The pressure at which SiO2 (Fd-3m) attains a specified mean nearest-neighbour distance

For SiO2 (Fd-3m), the question is which pressure yields a mean nearest-neighbour distance of 1.613 Å, within 0.001 Å. The answer is sought through PET-OMat-S calculations performed with UPET 0.3.1. Only the settings 0, 1.5, 3 and 4.5 GPa are accessible to the calculations.

A first calculation is made at 0 GPa, with the result 1.615 Å.

At this stage the result is too high. It is known that pressure usually brings the atoms closer together. The search therefore moves to 1.5 GPa, where the value is 1.609 Å. The results for the adjacent settings 0 GPa and 1.5 GPa enclose the target of 1.613 Å, yet both lie outside the tolerance. The search thus ends without a match. The better of the two is 0 GPa, at 1.615 Å. Linear interpolation between the results indicates a crossing at about 0.5 GPa.